**The thickness of a hydrogen-capped film with (11-20) faces at which Si3Ge (R3m) reaches a set band gap**

The task is to find the thickness of a hydrogen-capped film with (11-20) faces at which the band gap of Si3Ge (R3m) reaches 1.380 eV, within 0.030 eV. Calculations with PBEsol in VASP answer this. Calculations are available only at 5.8, 7.8, 9.7 and 11.6 Å.

The search starts at 11.6 Å. The result is 0.822 eV.
A value that is too low came from the first run. That run used a setting at the end of the range. The remaining candidates all lie on one side. 7.8 Å comes next. The result is 1.085 eV.
The change was in the right direction but too small. So the search moves on to 5.8 Å. The value there is 1.381 eV.
The target of 1.380 eV is reached within the tolerance. The search ends after three runs.

For reference, the following table gives every run in the order in which it was made.

\begin{tabular}{lr}
\hline
thickness (Å) & band gap (eV) \\
\hline
11.6 & 0.822 \\
7.8 & 1.085 \\
5.8 & 1.381 \\
\hline
\end{tabular}